At which biaxial strain in the (0001) plane does SrMnO3 (P6_3/mmc) reach a band gap of 0.465 eV, within 0.004 eV? PBE calculations in VASP 6.6.1 answer this. Runs are possible only at -4.5, -3, -1.5 and 0 %.

At -1.5 %: 0.522 eV.

The value exceeds the target. A second run at -4.5 %, to find the direction, gives 0.465 eV.

The result is close enough to 0.465 eV, so the search is complete after two runs.